**Tuning the Young's modulus of GaIn5As6 (Cm) by share of As replaced by Sb**

The question is which share of As replaced by Sb brings the Young's modulus of GaIn5As6 (Cm) to 52.8 GPa, with a tolerance of 1.0 GPa. It is answered with SevenNet-l3i5+D3(BJ) calculations in SevenNet. Only the following settings can be computed: 0, 16.7, 50, 83.3 and 100 %.

The search begins at 0 %, which gives 58.8 GPa.
The first run used the setting at one end of the range. Its value was too high. Only settings on one side are left, so 16.7 % is next. It gives 52.8 GPa.
With 52.8 GPa at 16.7 %, the target is reached. In total, two runs were needed.